# Finding the strain along [100] under uniaxial stress at which Si3Ge3N8 (Pm) has a given uniaxial stress

The task is to find the strain along [100] under uniaxial stress at which Si3Ge3N8 (Pm) has a uniaxial stress of 1.790 GPa. A deviation of 0.400 GPa is allowed. Each run is a calculation with PBEsol, done in VASP. A calculation is possible at -1.5, -0.75, +0.75 and +1.5 %, but at no other setting.

The first run is at −0.75 %. It gives −1.841 GPa. We have a value that is too low. It is known that more stretching needs more tensile stress. This points to +0.75 % as the next setting. That run gives 1.912 GPa. This value is close enough to the target of 1.790 GPa. The search stops here.